Finding the biaxial strain in the (0001) plane that gives MoN (WC type) the volume per atom we want

For MoN (WC type), we look for the biaxial strain in the (0001) plane that brings the volume per atom to 10.245 Å³, within 0.020 Å³. Each run uses PBEsol in the unnamed code. The settings we can actually compute are 0, +0.8, +1.6 and +2.4 %, and that is the full list.

At 0 %, our first calculation gives 9.897 Å³. Right now we are too low. Here the physics helps: stretching a crystal usually gives it more volume. That points us to +1.6 %, which gives 10.114 Å³.

If we draw a straight line through the last two points, it reaches the target near +2.57 %. We run the closest available setting, +2.4 %, and get 10.232 Å³. We now hit 10.245 Å³ within the tolerance, which finishes the search after three runs.